## Choosing the share of Si replaced by Sn for a target density in SiC (zinc blende)

For SiC (zinc blende), we search for the share of Si replaced by Sn that gives a density of 4.628 g/cm³, with a tolerance of 0.200 g/cm³. The calculations use PBEsol in GPAW 26.7.0. Calculations are limited to this set: 0, 25, 50, 75 and 100 %.

The first setting is 100 %, which gives 6.833 g/cm³. The first run, at the outermost setting, gave a value that is too high. With that, the search can only move in one direction. Next comes 50 %, with a result of 5.503 g/cm³. From the last two runs, a linear estimate puts the target at roughly 17 %. We run at 25 %, as close as we can get, and obtain 4.494 g/cm³. The result lies within the tolerance, which completes the search.